# Finding a crystal of the desired Debye temperature among crystals of space group Pmmm

The question was which of 11 crystals of space group Pmmm had a Debye temperature of 413.35 K, within 30.00 K. The Debye temperature was calculated with PBEsol in VASP 6.6.1, one candidate at a time.

The volume per atom of each candidate was known from earlier calculations and is listed in the following table.

```
candidate    volume per atom (Å³)
Al4NiPtIrRu                  13.1
Pb4TeSe2S                    29.0
TaW2Mo                       16.0
HfAlB4                        9.1
Sc3AlN4                      10.6
ZnAgPt2                      14.9
Sc3GaN4                      10.8
Si3GeO8                       8.3
TiTaPtRu                     15.2
SrCaAsCl                     27.5
Sc3InN4                      11.6
```

The selection was guided by earlier results for crystals of space group Pmmm, in which the Debye temperature was mostly lower where the volume per atom was larger.

The first candidate was Sc3GaN4, whose Debye temperature came out at 791.25 K.

The value lay above the target. The next candidate therefore had a larger volume per atom: TiTaPtRu, with 15.2 Å³, which gave 330.47 K.

A straight line through the last two results put the target at a volume per atom of about 14.4 Å³. Of the candidates left, ZnAgPt2 came nearest, at 14.9 Å³, and it gave 243.65 K.

The result for ZnAgPt2 moved away from the target, against the rule of thumb, so the volume per atom was not all that counted. The search went on. As the value was below the target, Sc3InN4 was calculated next, having a smaller volume per atom, 11.6 Å³. It gave 727.98 K.

A linear estimate from the last two results placed the target near a volume per atom of 13.7 Å³. The closest remaining candidate was Al4NiPtIrRu, with 13.1 Å³, which gave 421.35 K.

This crystal was therefore the one sought, and the search ended after five runs.